## Screening crystals that contain lithium for a target Debye temperature

Among 13 crystals that contain lithium, the search is for one with a Debye temperature of 270.04 K within 20.00 K, using PBEsol calculations in VASP 6.6.1, one candidate at a time.

From earlier calculations, the mean nearest-neighbour distances of the candidates are as follows.

```
candidate	mean nearest-neighbour distance (Å)
LiGa3 (Cu3Au type)	2.823
LiIn2Pt (Heusler)	2.819
LiCdP (half-Heusler)	2.617
LiLa2Rh2 (P4/mbm)	2.883
LiAlO2 (P4_12_12)	1.807
Li6H5F (C2/m)	1.987
CsLiTaNbO6 (R3m)	2.001
LiIn2Pd (Heusler)	2.820
NaLi2P (Heusler)	2.687
Li3Al2 (R-3m)	2.715
Li4I3Br (Pm-3m)	2.900
LiGaHg2Te4 (I-4)	2.686
LiPd (WC type)	2.607
```

In earlier results for crystals that contain lithium, the Debye temperature is mostly lower where the mean nearest-neighbour distance is larger. This is used to choose the next candidate.

The first candidate is LiLa2Rh2, with a Debye temperature of 173.36 K. Since the result is below the target, the next candidate has a smaller mean nearest-neighbour distance. The choice is Li3Al2 (2.715 Å), which gives 625.59 K. Drawing a straight line through the two latest results gives a mean nearest-neighbour distance of about 2.847 Å. Among the remaining crystals, LiGa3 (2.823 Å) is nearest, with a result of 269.00 K. This crystal is the one the search was looking for, found after three runs.